## Finding the share of Cd replaced by Zn that gives CdS (wurtzite) a target density

At which share of Cd replaced by Zn does the density of CdS (wurtzite) reach 4.3 g/cm³, within 0.1 g/cm³? Answered by PBE calculations in VASP. The settings are limited to 0, 16.7, 66.7, 83.3 and 100 %.

First run at 100 %: 4.0 g/cm³. With the first run at an end of the range and its value too low, only one direction is left. Running 83.3 % gives 4.1 g/cm³.

A straight line through the last two runs reaches the target near 50 %. The nearest available setting is 66.7 %, which gives 4.3 g/cm³. That meets the target of 4.3 g/cm³ within tolerance after three runs. Search complete.